### Screening films with (110) faces for a target electron affinity

Among 12 films with (110) faces, the aim is an electron affinity of 4.508 eV within 0.080 eV. Candidates are calculated one after another with PBEsol+D3(BJ) in GPAW. All calculations use structures relaxed beforehand with PBEsol.

Earlier calculations give the following values of band gap for the candidates.

| candidate | crystal structure | film | band gap (eV) |
|---|---|---|---|
| AlAs(110) | – | 14 Å, As at the surface | 0.74 |
| ZnS(110) | zinc blende | 17.0 Å | 2.26 |
| Be3Te2S(110) | – | 12 Å, S at the surface | 2.22 |
| SiO2(110) | C222_1 | 13.1 Å | 1.70 |
| LiInSe2(110) | I-42d | 4.2 Å | 2.37 |
| MgS(110) | rock salt | 20.1 Å | 1.77 |
| AlN(110) | zinc blende | 10.8 Å | 2.59 |
| MgCdSe2(110) | Pmn2_1 | 7.6 Å | 1.04 |
| GaN(110) | zinc blende | 9.5 Å | 1.68 |
| Cd2As2O7(110) | – | 11 Å, O at the surface | 1.89 |
| Sr2InPO6(110) | Fm-3m | 10.9 Å | 0.28 |
| AlAgS2(110) | I-42d | 6.0 Å | 1.81 |

For films with (110) faces, earlier results point to a trend: a larger band gap mostly comes with a smaller electron affinity. The choice of candidates follows it. Starting with Sr2InPO6(110), the calculation gives 4.982 eV. The next candidate, AlAs(110), has a larger band gap (0.74 eV), as the last result was too high. It gives 4.614 eV. A straight line through the last two results puts the target at a band gap of about 0.87 eV. Of the candidates left, MgCdSe2(110) comes nearest (1.04 eV), and it gives 4.494 eV. This is the crystal that was looked for, and the search ends here.